In this example we had 11 crystals of three elements and wanted to find one with a band gap of 5.7 eV, within 0.3 eV. We calculated the band gap with G0W0@PBE in VASP 6.6.1, one candidate at a time. As a first step, done beforehand, the crystal structures had been relaxed with PBE. The table below lists the mean atomic mass of each candidate, which was already known before the search.

| candidate | mean atomic mass (u) |
|---|---|
| Ga3AlAs4 (P-43m) | 67 |
| Rb2HfF6 (P-3m1) | 51 |
| Cs2BrCl (R-3m) | 95 |
| CaWO4 (I4_1/a) | 48 |
| ScTaO4 (P2/c) | 48 |
| Ga2SeS (Pmn2_1) | 63 |
| TiCoSb (half-Heusler) | 76 |
| CsBiO2 (R-3m) | 93 |
| Ga3InP4 (P3m1) | 56 |
| RbClO4 (F-43m) | 31 |
| Y2Si2O7 (C2/m) | 31 |

Among crystals of three elements, a higher mean atomic mass had mostly gone together with a smaller band gap in earlier results. This pattern helped us decide which candidate to try.

We began with TiCoSb and obtained a band gap of 1.4 eV.

We were below the target. Following the rule of thumb, we tried CaWO4, whose mean atomic mass of 48 u is lower. The result was 6.0 eV.

Since this matched the target of 5.7 eV closely enough, we had found the crystal we wanted.